This entry records the search for a crystal, among 10 crystals that contain carbon, with a minimum direct gap of 3.2 eV, within 0.1 eV. The minimum direct gap is calculated with MS2 in VASP, one candidate at a time. The calculations start from structures that had already been relaxed at the PBE level. For all candidates, the mean atomic mass is available in advance, as shown below.

```json
[
  {"candidate": "HfSi6C7 (R3m)", "mean atomic mass (u)": 30.79},
  {"candidate": "SnC (zinc blende)", "mean atomic mass (u)": 65.36},
  {"candidate": "BaCd2TeC (P3m1)", "mean atomic mass (u)": 100.35},
  {"candidate": "SiC (wurtzite)", "mean atomic mass (u)": 20.05},
  {"candidate": "GeCO4 (F-43m)", "mean atomic mass (u)": 24.77},
  {"candidate": "Ge2CSO (Cc)", "mean atomic mass (u)": 41.07},
  {"candidate": "TiSiC2 (P3m1)", "mean atomic mass (u)": 24.99},
  {"candidate": "Si4SnC5 (Imm2)", "mean atomic mass (u)": 29.11},
  {"candidate": "Si6SnC7 (R3m)", "mean atomic mass (u)": 26.52},
  {"candidate": "SnC (wurtzite)", "mean atomic mass (u)": 65.36}
]
```

In earlier results for crystals that contain carbon, those with a higher mean atomic mass have, for the most part, a smaller minimum direct gap. The selection of candidates takes this into account.

1. SnC (zinc blende) is taken as the starting candidate, and its minimum direct gap is found to be 0.6 eV.
2. With the value too low, SiC is chosen next for its lower mean atomic mass of 20.05 u. The calculation returns 4.4 eV.
3. The straight line defined by the last two results meets the target at a mean atomic mass of approximately 34.36 u. The next calculation is therefore for HfSi6C7, whose mean atomic mass of 30.79 u is the closest available, and it gives 1.5 eV.
4. A linear estimate from the two most recent results places the target near a mean atomic mass of 24.49 u. The closest remaining candidate is GeCO4 (24.77 u), which yields 3.2 eV.

This is close enough to the target of 3.2 eV, and the search concludes with this crystal after four runs.